Exercise: which of 12 crystals of four elements has a maximum zone-centre phonon frequency without LO shift of 306 cm⁻¹, within 20 cm⁻¹? The maximum zone-centre phonon frequency without LO shift is calculated with PBEsol in VASP, one candidate at a time. Start with what is known. Earlier calculations give the following bulk moduli for the candidates.

| candidate | structure | bulk modulus (GPa) |
|---|---|---|
| ZnHg2Te2S | P3m1 | 48.70 |
| B7As2P3N2 | Imm2 | 186.16 |
| Ca2TaAlO6 | P4/mmm | 188.67 |
| ZnBeHgTe3 | P3m1 | 49.04 |
| BaHf2SnO6 | P4/mmm | 177.33 |
| Pb3TeSeS | P3m1 | 52.38 |
| Ga2CuAsS2 | I-4m2 | 78.97 |
| MgZnCdO3 | P2_1/m | 156.62 |
| AlGaInP3 | Imm2 | 78.88 |
| ScInAg2O4 | P-3m1 | 130.53 |
| Al5CuRuW | P4/mmm | 163.59 |
| Al3SbAs3P | Pm | 52.14 |

For crystals of four elements, earlier results link the two properties: a higher bulk modulus mostly comes with a higher maximum zone-centre phonon frequency without LO shift. This tells us which candidate to try.

1. Start with B7As2P3N2. Its maximum zone-centre phonon frequency without LO shift is 881 cm⁻¹.
2. Too high. We move to a lower bulk modulus and choose ZnHg2Te2S (48.70 GPa). This gives 292 cm⁻¹.

This crystal meets the target of 306 cm⁻¹. We stop after two runs.